# Target band gap: candidates from crystals of three elements

We are looking for a crystal with a band gap of 1.0 eV, give or take 0.2 eV, among 12 crystals of three elements. Each candidate is calculated in turn with HSE06, using PySCF 2.15.1. The geometries used here come from an earlier relaxation with r2SCAN. Each candidate's mean atomic mass is already on hand and is given in the table below.

```
candidate                  mean atomic mass (u)
BaTiS3 (P3m1)                             56.28
YNiSb (half-Heusler)                      89.79
K2AgP (Cmcm)                              54.26
ScIn3N4 (P3m1)                            55.68
CuAgS (Cmcm)                              67.83
SrSnO3 (cubic perovskite)                 50.87
Cd2TeSe (P-4m2)                          107.85
BaAgBi (P6_3/mmc)                        151.39
CsClO3 (R3m)                              43.27
TaNb3P4 (Cm)                              72.95
CaBrCl (half-Heusler)                     51.81
B2AsP (R3m)                               31.88
```

The choice is steered by earlier results for crystals of three elements, in which mean atomic mass and band gap mostly move in opposite directions, a higher mean atomic mass going with a smaller band gap.

Starting with CsClO3: 7.0 eV.

As the result is above the target, the next candidate should have a higher mean atomic mass. Cd2TeSe, at 107.85 u, comes out at 1.0 eV.

That matches the target of 1.0 eV. Search closed after two runs.